For AlN (zinc blende), a band gap of 3.020 eV is wanted, with a tolerance of 0.020 eV. The thickness of a film with (110) faces is changed from run to run, and the band gap is calculated each time with r2SCAN in VASP. Calculations can be run only at the following settings: 6.2, 10.8, 15.5 and 20.1 Å.

The search is started at 20.1 Å, where 3.318 eV is obtained. A value that is too high was found at the first setting, which lies at the edge of the available range. All remaining candidates are on one side of it. 10.8 Å is therefore chosen, and the result is 3.113 eV. Moving in the same direction as before, the next run is made at 6.2 Å. This is done because the last step went the right way but not far enough. It gives 3.011 eV. The target is therefore met within the tolerance, and the search ends here after three runs.

The runs are collected in the following table in the order in which they were carried out.

```
thickness (Å),band gap (eV)
20.1,3.318
10.8,3.113
6.2,3.011
```